**Which of the crystals that contain oxygen has the wanted minimum direct gap**

Using PBE0@PBE in GPAW, we calculate the minimum direct gap of 11 crystals that contain oxygen one at a time until one lies within 0.1 eV of 3.9 eV. These calculations start from structures relaxed with PBEsol.

The mean atomic mass of every candidate is already known and is listed below.

```
candidate  structure  mean atomic mass (u)
LiBiO3           R-3                 52.78
Si3SnO8           C2                 27.58
AgAsO2            C2                 53.70
NaCNO            R3m                 16.25
ZrSi2SnO8       P3m1                 32.84
Rb2AgPO4      P2_1/m                 46.72
KNbO3            R3m                 36.00
LaIn2BiO6      P-3m1                 67.35
HfO2          rutile                 70.16
KLi3GeO4         P-1                 21.84
Sr2CdTeO6       C2/m                 51.12
```

For crystals that contain oxygen, earlier results link a higher mean atomic mass to a smaller minimum direct gap in most cases. The choice of candidates follows this rule. The first candidate is LiBiO3. Its minimum direct gap comes out as 3.4 eV. The value is too low. Rb2AgPO4, with a lower mean atomic mass of 46.72 u, comes next and gives 4.8 eV. Drawing a straight line through the last two results gives a mean atomic mass of about 50.62 u for the target. Next, then, is Sr2CdTeO6 (51.12 u), with 4.0 eV. Sr2CdTeO6 reaches 4.0 eV, close enough to 3.9 eV, after three runs.